**Search over strain along [001] under uniaxial stress for the transverse strain of W2MoSi6 (C222)**

The aim was a transverse strain of 0.38 % for W2MoSi6 (C222), with a tolerance of 0.04 %, reached by varying the strain along [001] under uniaxial stress. All runs were done in the chgnet package at the CHGNet 0.3.0 level. Runs were available for -1, -0.5, +0.5 and +1 %, and only for these.

The run at −0.5 % came first and yielded 0.21 %. The value so far was too low. Because a crystal that is stretched in one direction usually shrinks across it, the next run used −1 %, which gave 0.38 %. At −1 % the value was 0.38 %, close enough to 0.38 % to end the search.